This search looks for a density of 1.19 g/cm³, within 0.20 g/cm³, among 8 crystals that contain hydrogen, calculating one candidate at a time with PBE in the unnamed code. Each candidate's mean atomic mass is known in advance and listed below.

```
candidate          mean atomic mass (u)
AlH (C2/m)                         14.0
Ti3H2 (P-62m)                      29.1
NiH3 (Cu3Au type)                  15.4
NbH8 (P6/mmm)                      11.2
GeBiH3 (I4/mcm)                    56.9
Tl2SnH4 (P-6m2)                    75.9
AlH5 (P-43m)                        5.3
Ca3H (I4/mmm)                      30.3
```

Within crystals that contain hydrogen, earlier results indicate that the density is mostly higher where the mean atomic mass is higher. This guides which candidate comes next. First calculated is NiH3: 5.42 g/cm³. Since the result lies above the target, AlH5 comes next, with a lower mean atomic mass of 5.3 u. Its value is 1.30 g/cm³. AlH5 meets the target with 1.30 g/cm³, after two runs.